Crystals of space group I-4 that contain nitrogen screened by mean nearest-neighbour distance

The search covers 13 crystals of space group I-4 that contain nitrogen. Goal: a mean nearest-neighbour distance of 1.7599 Å, within 0.0100 Å. Each candidate is run separately with SevenNet-l3i5 in SevenNet 0.13.0.

Known in advance, the mean atomic mass of each candidate is listed below:

```
candidate  mean atomic mass (u)
Ca2TiGeN4                  32.1
MgCdPb2N4                  75.9
Si5GeN8                    23.2
Ga2CdGeN4                  47.6
AlIn2SbN4                  54.3
AlIn2BN4                   40.4
Al2GaInN4                  36.8
AlNO4                      17.5
Mg2SiSnN4                  31.4
ScGaIn2N4                  50.0
GaIn2AsN4                  53.8
AlGaIn2N4                  47.8
YGaIn2N4                   55.5
```

In earlier results on crystals of space group I-4 that contain nitrogen, mean atomic masses and mean nearest-neighbour distances mostly rise together: a higher mean atomic mass, a larger mean nearest-neighbour distance. That guides the choice.

1. Starting with MgCdPb2N4 gives 2.1622 Å.
2. To bring the value down, the next candidate has a lower mean atomic mass: AlIn2BN4 (40.4 u). It returns 1.8037 Å.
3. The last two points suggest, on a straight line, a mean atomic mass of about 36.1 u. With 36.8 u, Al2GaInN4 is the closest remaining choice, giving 1.9475 Å.
4. Mean atomic mass pointed one way, but the result for Al2GaInN4 went the other. The rule of thumb has limits. To bring the value down, the next candidate has a lower mean atomic mass: Si5GeN8 (23.2 u). It returns 1.7573 Å.

With this result, the crystal sought is identified.